Using VASP at the PBEsol level, we search for the biaxial strain in the (0001) plane at which the density of Al3GaO6 (R-3) equals 4.476 g/cm³ within 0.010 g/cm³. In the present work, only the settings -2, -1, 0, +1 and +2 % were accessible to calculation.

The search starts at 0 % and returns 4.342 g/cm³.

The current value is too low. As stretching a crystal usually lowers its density, the appropriate next setting is −2 %, for which the calculation returned 4.476 g/cm³.

This value lies within the tolerance, and the search therefore ends after two runs.